**Crystals of space group P3m1: selection by Debye temperature**

Which of 12 crystals of space group P3m1 has a Debye temperature of 195.71 K, within 20.00 K? To answer this, the Debye temperature is computed with PET-OMat-S, using UPET, for one candidate at a time. The mean atomic mass of each candidate is already known and is listed in the table below.

```
candidate	mean atomic mass (u)
Cd7HgSe8	101.20
Al3GaB2N6	21.36
Zn2Cd4Se3S3	76.12
CoNiMo	71.19
Ga8Sb7P	90.07
CdCo3O4	44.15
InCuAuSb	124.27
Li18Si7Ge	15.16
HfSiC2	57.65
Ta2Nb2CN3	75.22
HfSi5SnC5	41.47
AlGaInAs3	72.72
```

For crystals of space group P3m1, earlier results show a general trend: where the mean atomic mass is higher, the Debye temperature is mostly lower. This trend guides the choice.

Starting with Al3GaB2N6, the search obtains a Debye temperature of 815.59 K. The result lies above the target, so the search turns to InCuAuSb, whose mean atomic mass of 124.27 u is higher. Its calculated value is 183.80 K. Since this result is within the tolerance of the target value, the search among the candidates is complete.